For Ta2Si4C5 (R-3m), the question was at which pressure its lattice parameter c would equal 45.653 Å, to within 0.020 Å. Runs with rVV10 in the unnamed plane-wave code were made to answer it. Runs were possible at 0, 1.5, 3 and 4.5 GPa and at no intermediate or further settings.

The first value obtained, at 0 GPa, was 45.822 Å.

The value so far was too high. Since pressure usually shortens the lattice parameters, the next run used 1.5 GPa, which gave 45.651 Å. Since this fell within the tolerance, the search stopped after two runs.